## Control of the thickness of a film with (11-20) faces to set the mean nearest-neighbour distance of MgHgSe2 (R3m)

Objective: the thickness of a film with (11-20) faces at which MgHgSe2 (R3m) has a mean nearest-neighbour distance of 2.526 Å, to within 0.002 Å. Method: r2SCAN as implemented in VASP. Calculations are available only at the following settings: 4.3, 6.4, 8.6 and 10.7 Å.

The first setting, 10.7 Å, yields 2.563 Å. An extreme setting was tried first. Its result was too high, which leaves only the settings on one side of it. Of these, 6.4 Å is run next and gives 2.549 Å.

The step went the right way but fell short. A run further on, at 4.3 Å, yields 2.526 Å. As this is within tolerance of the target value, no further runs are needed.